From 16 crystals that contain selenium, a crystal is to be identified whose density is 4.3 g/cm³, within 0.2 g/cm³. The density is obtained one candidate at a time from r2SCAN+D3(BJ) calculations in VASP.

The following table gives the mean atomic mass of all candidates, as known beforehand.

| candidate | structure | mean atomic mass (u) |
|---|---|---|
| Hg4SeS3 | Pm | 122.19 |
| TiSn2Se2S4 | P3m1 | 63.50 |
| In2SeS | R3m | 85.17 |
| Pt2Se3S | P2/m | 109.86 |
| ReSeS | Pm | 99.08 |
| Sn4Se7S | Pm | 88.31 |
| BiAsTe2Se | R3m | 123.61 |
| BiSbTe2Se | R3m | 132.98 |
| BeSe | zinc blende | 43.99 |
| WMoTe2Se2 | P3m1 | 115.49 |
| TaAlSe2S2 | Pm | 71.67 |
| WSe3 | P4/mbm | 105.19 |
| HgSnTeSe | P-6m2 | 131.47 |
| NbMoSe2S2 | P-6m2 | 68.49 |
| In2SeS | Pm | 85.17 |
| ZrSe2 | fluorite | 83.06 |

Among crystals that contain selenium, a higher mean atomic mass has in earlier results mostly gone with a higher density, and the search is guided accordingly. The search begins with WMoTe2Se2. Its density is calculated to be 8.4 g/cm³. The value is too high. Taking TiSn2Se2S4 next, whose mean atomic mass is 63.50 u and thus lower, gives 4.6 g/cm³. To lower the result, the search moves to a lower mean atomic mass: BeSe, with 43.99 u, gives 4.3 g/cm³. As this agrees with the target value of 4.3 g/cm³ within the tolerance, this crystal is the one sought.